The aim was to find the share of Ga replaced by Al for which ScGa3In2N6 (Cm) has a lattice parameter c of 7.957 Å, to a tolerance of 0.006 Å. Calculations were carried out with PBE in the unnamed plane-wave code. Runs are available at 0, 33.3, 66.7 and 100 % and at no other settings.

The first calculation, at 100 %, gave 7.937 Å.
An extreme setting was used for the first run, and its value fell short of the target. The remaining candidates therefore all lay to one side of it. Moving to 66.7 % gave 7.957 Å.
The result is within the tolerance, and no further runs were needed. In total the search took two runs.